Selection of a crystal by shear modulus from crystals that contain aluminium

The target was a shear modulus of 103.0 GPa, within 4.0 GPa, among 13 crystals that contain aluminium. Each candidate was calculated separately with MACE-MPA-0+D3(BJ) in MACE.

The following table gives the formation energy of the candidates, as found in earlier calculations.

| candidate | formation energy (eV/atom) |
|---|---|
| Al4InSb4P (I-4) | -0.141 |
| AlInO3 (R-3c) | -2.452 |
| Zn2AlGa2InO8 (Cm) | -2.077 |
| AlGaS3 (C2/m) | -0.967 |
| Al2SeS (P-6m2) | -0.768 |
| YAlO3 (R32) | -3.329 |
| Sc2AlGa2N5 (C2/m) | -1.141 |
| Sc2Al2InN5 (R3m) | -1.282 |
| Al2TeO6 (Cmmm) | -2.331 |
| Al6GaP7 (R3m) | -0.559 |
| Ba2TaAlO6 (Fm-3m) | -3.238 |
| AlGa3O6 (Cm) | -2.376 |
| Al5As3P2 (R3m) | -0.480 |

For crystals that contain aluminium, earlier results showed that the shear modulus was mostly lower where the formation energy was higher. The search made use of this.

The first candidate, AlGaS3, gave a shear modulus of 39.8 GPa. This was too low, so a crystal with a lower formation energy came next: Ba2TaAlO6, with -3.238 eV/atom. It gave 101.2 GPa. With this result, the crystal that had been sought was found after two runs.